### Target density for Sc2SeO2 (I4/mmm): a search over the pressure

The aim here is to find the pressure that gives Sc2SeO2 (I4/mmm) a density of 4.65 g/cm³ within 0.03 g/cm³. All calculations were done with PET-OMat-S in UPET 0.3.1. Only 0, 5, 10 and 15 GPa can be used as settings.

The first run, at 10 GPa, gives 4.84 g/cm³.

I found the value to be too high. As pressure raises the density, the next setting to try was 5 GPa, and it gave 4.65 g/cm³. That is close enough to the target of 4.65 g/cm³, and no further runs were needed.